The task is to find the biaxial strain in the (10-10) plane at which In2S3 (R-3c) has a mean nearest-neighbour distance of 2.5702 Å, within 0.0009 Å. The runs use rev-vdW-DF2 in CP2K 2026.2. The set of possible settings is fixed. It consists of -1, 0, +1 and +2 %.

The search begins at 0 %, with a result of 2.5845 Å.

Because stretching a crystal usually moves its atoms apart and the current value is too high, the next setting to try is −1 %. This yields 2.5703 Å. This lies within the tolerance. The search ends.